For NiSb2O6 (P-31m), the aim is to find the pressure at which the volume per atom comes to 11.03 Å³, within 0.02 Å³, using r2SCAN calculations in the unnamed plane-wave code. Within this work, runs are possible at 0, 1.5, 3, 4.5 and 6 GPa and at no other settings.

First, 0 GPa is tried, giving 11.38 Å³. It is known that pressure lowers the volume per atom. With the present value too high, the next run therefore uses 3 GPa, which yields 11.15 Å³. According to a linear estimate from the last two runs, the target lies near 4.6 GPa. The closest available setting, 4.5 GPa, gives 11.04 Å³. This is within the tolerance, so the search ends here.